## Si3Ge (P3m1): the pressure needed for a target mean nearest-neighbour distance

The aim is the pressure at which the mean nearest-neighbour distance of Si3Ge (P3m1) comes to 2.335 Å, within 0.003 Å. The runs use Tersoff in LAMMPS. The accessible settings are limited to 0, 2, 4 and 8 GPa.

The first run, at 0 GPa, gives 2.364 Å. It is known that pressure usually brings the atoms closer together. The value so far is too high, so the search continues with 4 GPa, which yields 2.333 Å.

That result meets the target of 2.335 Å within the tolerance. The search stops after two runs. Interpolating between the runs places exactly 2.335 Å at about 3.74 GPa.